We seek the biaxial strain in the (010) plane at which the density of PdPtSi2 (P2_1/m) reaches 9.90 g/cm³ within 0.01 g/cm³, using calculations with PBEsol in GPAW 26.7.0. Runs exist for 0, +1.2, +2.4 and +3.6 % and for no other setting.

At +3.6 %, the first run yields 9.85 g/cm³.

The current value is too low, and stretching a crystal usually lowers its density. Accordingly, +1.2 % is tried next and yields 9.96 g/cm³.

A linear estimate from the last two runs puts the target at about +2.5 %. The nearest setting available is +2.4 %, which gives 9.89 g/cm³.

The result matches the target of 9.90 g/cm³ within tolerance, and no further runs are needed.